This section looks for one among 13 crystals that contain indium with a mean nearest-neighbour distance of 2.4725 Å, within 0.0040 Å. Candidates are calculated one at a time with GFN1-xTB in tblite 0.8.0. The following table gives the mean atomic mass of every candidate. This property is known in advance.

```
candidate            mean atomic mass (u)
Al4Ga3InAs2P6 (Cm)                  47.98
In6AsP5 (C222)                      76.56
AlGaIn2P4 (P3m1)                    56.28
AlGa3In6P10 (C2)                    61.74
Ga3In2As5 (Imm2)                    81.34
Ga2In2AsP3 (Pm)                     67.12
GaIn2AsP2 (P3m1)                    72.71
AlInAs2 (R3m)                       72.91
Ga6In2BiAs6P (Imm2)                 83.59
Al3InP4 (Cm)                        39.96
Ga3InAsP3 (P3m1)                    61.48
Al3In4As4P3 (R3m)                   66.63
AlIn5P6 (P3m1)                      65.58
```

Earlier results for crystals that contain indium show that those with a higher mean atomic mass mostly have a larger mean nearest-neighbour distance. This guides the choice. First, Al3InP4 is calculated. The result is 2.4242 Å. The result is too low. The next candidate is AlGaIn2P4, with a higher mean atomic mass of 56.28 u. It gives 2.4723 Å. The value is close enough to 2.4725 Å. This crystal is therefore the answer.